This section searches 17 crystals of space group Pmm2 for one whose maximum zone-centre phonon frequency without LO shift is 620.26 cm⁻¹, within 30.00 cm⁻¹. Each candidate is calculated in turn with MACE-MPA-0+D3(BJ) in MACE. Earlier calculations give the following volume per atom for each of the candidates.

```
candidate   volume per atom (Å³)
BeCd2HgTe4                31.508
GaBN2                     12.095
Zn3CdSn2O6                15.929
BeCd2HgS4                 21.909
ZnSn3O4                   17.985
BaHf2PbO6                 14.520
ScTaPb2O6                 13.872
GaB3PN3                   12.027
KLaHf2O6                  13.868
KLaZr2O6                  14.466
ZrHfSO3                   14.549
ZrTiPb2O6                 14.025
Ca2ZrTiO6                 13.561
W3MoTe8                   24.706
SrSn2PbO6                 13.803
TiCdCl2O2                 18.490
Al2In2Sb3P                29.022
```

Since earlier results for crystals of space group Pmm2 show that those with a larger volume per atom mostly have a lower maximum zone-centre phonon frequency without LO shift, the volume per atom of each candidate offered a guide to where its maximum zone-centre phonon frequency without LO shift would lie. Starting with Ca2ZrTiO6, the calculation gives 769.18 cm⁻¹. This is too high, so a crystal with a larger volume per atom is next: ZnSn3O4, whose volume per atom is 17.985 Å³. It gives 529.46 cm⁻¹. A straight line through the last two results puts the target at a volume per atom of about 16.309 Å³. Of the candidates left, Zn3CdSn2O6 comes nearest (15.929 Å³), and it gives 600.77 cm⁻¹. This is the crystal sought, since its result meets the target of 620.26 cm⁻¹.